The question here is at which biaxial strain in the (111) plane the strain normal to the plane of BaZrO3 (cubic perovskite) reaches 0.7 %, within 0.2 %, and we answer it with PBEsol calculations in GPAW. The settings open to us are -2, -1, +1 and +2 %, and no runs are possible in between.

The first run, at +2 %, gives -1.4 %. Our current value is too low. Physics points the way here: a crystal that is stretched in a plane usually gets thinner across it. Following that, we moved to -1 % and obtained 0.8 %. The result is within the tolerance, which completes the search after two runs.